# Finding the biaxial strain in the (0001) plane at which ZrAs (P6_3/mmc) reaches a target mean nearest-neighbour distance

At what biaxial strain in the (0001) plane is the mean nearest-neighbour distance of ZrAs (P6_3/mmc) 2.699 Å, to within 0.002 Å? We find out with PBEsol calculations in the unnamed plane-wave code. Runs are possible only at 0, +1.2, +2.4 and +3.6 %.

A run at +3.6 % opens the search with 2.712 Å. The current result is too high. It is known that stretching a crystal usually moves its atoms apart. This points to +1.2 %, which gives 2.688 Å.

The last two runs, joined by a straight line, point to about +2.3 %. The next run, at +2.4 %, the nearest available setting, gives 2.700 Å. This lies within the tolerance, so the search ends after three runs.